We sought the thickness of a film with (11-20) faces at which the ionisation energy of KCaCO3F (P-6m2) reaches 6.061 eV within 0.007 eV, using LDA calculations in VASP. Structural relaxation had been carried out beforehand using PBE. Calculations are available only at the following settings: 5.2, 7.7, 10.3 and 12.9 Å.

The first setting, 7.7 Å, gives a value of 6.011 eV. The result is too low. Because one run does not reveal the trend, a further calculation at 10.3 Å was carried out, giving 6.020 eV.

Since the last step was in the correct direction but insufficient, we continued to 12.9 Å, which gives 6.061 eV. This lies within the tolerance of the target value, and the search therefore stops here.

The calculations described above are listed in the following table in the order in which they were performed.

| thickness (Å) | ionisation energy (eV) |
|---|---|
| 7.7 | 6.011 |
| 10.3 | 6.020 |
| 12.9 | 6.061 |